# Finding the pressure at which CaTiO3 (cubic perovskite) reaches a set mean nearest-neighbour distance

Search over pressure for CaTiO3 (cubic perovskite). Target mean nearest-neighbour distance: 2.044 Å within 0.003 Å. Each run is a rigid-ion Morse calculation in LAMMPS 22 Jul 2025. Calculations can be done for 0, 4, 8, 12 and 16 GPa and for no other settings.

At 0 GPa, the first calculation gives 2.083 Å.

The value so far is too high. It is known that pressure usually brings the atoms closer together. So the next setting is 4 GPa. It gives 2.068 Å.

A straight line through the last two runs reaches the target at about 10.4 GPa. The nearest available setting is 12 GPa. It gives 2.043 Å.

This lies within the tolerance. The search ends.